**Screening crystals that contain copper for a target formation energy**

One at a time, candidates from 11 crystals that contain copper are calculated with PBEsol in VASP 6.6.1, until one shows a formation energy of −0.36 eV/atom within 0.06 eV/atom.

For each candidate, the mean atomic mass is already known:

```
candidate     structure  mean atomic mass (u)
MgCu5Se3S3         P3m1                  56.3
CuAuTe             Cmcm                 129.4
MnCu3              Cmmm                  61.4
BaYCuRuO5          P4mm                  52.3
Sr2Cu3I2O4       I4/mmm                  62.2
ZrCu2Bi2          P-3m1                 127.3
CaCu2Ge2         I4/mmm                  62.5
Cu2SiGeAs2S2        R3m                  55.2
InNi2CuBi          P3m1                 100.9
Ti6NbCu4Mo         Pmmm                  60.9
VCu3SeS3            R3m                  52.1
```

In earlier results for crystals that contain copper, mean atomic mass and formation energy have mostly risen together, a higher mean atomic mass going with a higher formation energy. This helps decide which candidate to try.

For the first candidate, CuAuTe, the result is 0.11 eV/atom.

Since the value is too high, the search turns to a lower mean atomic mass, choosing InNi2CuBi (100.9 u). It gives 0.00 eV/atom.

To bring the value down, a crystal with a lower mean atomic mass is chosen: CaCu2Ge2, at 62.5 u. It gives −0.42 eV/atom.

With this result the target is met, and the search among the crystals is complete.